The aim is to find the share of Br replaced by Cl at which AgBr (rock salt) has a lattice parameter a of 5.60 Å to within 0.01 Å. Each run is a PBE calculation in GPAW 26.7.0. Runs are restricted to 0, 25, 50, 75 and 100 %, with no intermediate settings possible.

We start at 0 % and obtain 5.84 Å.
Too high a value from the first run, made at the outermost setting, leaves one side to search. Running 50 % next yields 5.73 Å.
The direction is right, so the search continues further, to 75 %, and obtains 5.67 Å.
The change was in the right direction but too small, so the next run is at 100 %. It gives 5.61 Å.
The tolerance is met, and the search concludes.